For Li2S (antifluorite), we search for the share of S replaced by Se that gives a lattice parameter a of 5.92 Å within 0.01 Å. The calculations use PET-OMat-S in UPET. Calculations are possible at 0, 25, 50, 75 and 100 % and at no intermediate or further settings.

The search begins at 25 %, where the result is 5.77 Å. Since the result is too low and one run does not fix the direction, a second run follows at 50 %. It gives 5.85 Å. A straight line through the last two runs reaches the target at about 72 %. The nearest available setting is 75 %, and it gives 5.93 Å. This is close enough to the target of 5.92 Å, which ends the search after three runs.